### Searching crystals of space group I-4m2 for a target maximum zone-centre phonon frequency without LO shift

The task is to find, among 14 crystals of space group I-4m2, one with a maximum zone-centre phonon frequency without LO shift of 167.29 cm⁻¹, to within 30.00 cm⁻¹. Each candidate is calculated separately with MACE-MPA-0 in MACE 0.3.16.

Previous calculations provide the volume per atom of each candidate. They are listed in the table below.

| candidate | volume per atom (Å³) |
|---|---|
| Al3Ga4BiAs6 | 24.77 |
| AlIn2As3 | 27.40 |
| ThGaSi | 21.33 |
| HgPb4S5 | 34.75 |
| WMoB2 | 10.47 |
| BaNiCuP2 | 19.25 |
| Al2InSb3 | 31.82 |
| LuScV2O8 | 12.76 |
| HfSiGeSnO8 | 11.42 |
| GaIn4As4P | 27.90 |
| AlNiAu | 17.03 |
| BaNiPdAs2 | 21.60 |
| NaLu2AgO4 | 13.47 |
| Y2GeS4 | 23.89 |

For crystals of space group I-4m2, previous results suggest a simple guide: where the volume per atom is larger, the maximum zone-centre phonon frequency without LO shift is mostly lower. The candidates are picked with this in mind.

1. For BaNiCuP2, the first candidate, the calculated maximum zone-centre phonon frequency without LO shift is 273.82 cm⁻¹.
2. The value is too high. A larger volume per atom should help, so BaNiPdAs2 (21.60 Å³) is next. Its result is 187.16 cm⁻¹.

BaNiPdAs2 meets the target with 187.16 cm⁻¹, after two runs.